The lattice parameter c of ZrHfO4 (Pc) as a function of pressure

We searched for the pressure that brings the lattice parameter c of ZrHfO4 (Pc) to 5.3332 Å within 0.0080 Å, calculating each setting with PET-OMat-S in UPET. The available runs are restricted to 0, 2.5, 5, 7.5 and 10 GPa, and intermediate settings were not computed.

The search began at 0 GPa, where the value is 5.3573 Å. It is known that pressure usually shortens the lattice parameters. As the value so far is too high, the search turned to 5 GPa, where the result was 5.2482 Å.

Between 0 GPa and 5 GPa the value passes the target, so 2.5 GPa is chosen next. The result is 5.3194 Å. No setting meets the tolerance. The target of 5.3332 Å lies between the results at the neighbouring settings 0 GPa and 2.5 GPa, but neither is close enough. The nearest is 2.5 GPa, with 5.3194 Å, and a straight line between the two results reaches the target at about 1.6 GPa.